Using GPAW 26.7.0 with r2SCAN, candidates from 14 crystals that contain rhenium are calculated one by one until the density of states near the Fermi level matches 0.26 states/eV per atom within 0.03 states/eV per atom.

From earlier calculations, the mean nearest-neighbour distance is already known for each candidate:

| candidate | mean nearest-neighbour distance (Å) |
|---|---|
| ReB (Cmcm) | 2.026 |
| TaNbRe2 (C2/m) | 2.744 |
| OsRe2B2 (P4/mbm) | 2.136 |
| ReB2 (P6_3/mmc) | 1.954 |
| Co2ReGe (Heusler) | 2.545 |
| ReW (CsCl type) | 2.712 |
| NbRe2Mo (C2/m) | 2.724 |
| InAgRe2 (P4/mmm) | 2.738 |
| Ga2Re (P6_3/mmc) | 2.503 |
| AgRe (CsCl type) | 2.724 |
| MgReN2 (P6_3/mmc) | 2.134 |
| ZrNbRe2 (C2/m) | 2.771 |
| ReB2 (Pmmn) | 1.937 |
| ReW3 (P4/mmm) | 2.729 |

To pick the next candidate, we use a trend seen in earlier results for crystals that contain rhenium: a larger mean nearest-neighbour distance mostly comes with a higher density of states near the Fermi level. Starting with ReB, the result is 0.44 states/eV per atom. With the value above the target, ReB2 (Pmmn) is chosen for its smaller mean nearest-neighbour distance of 1.937 Å. It yields 0.27 states/eV per atom. ReB2 (Pmmn) meets the target of 0.26 states/eV per atom with 0.27 states/eV per atom, after two runs.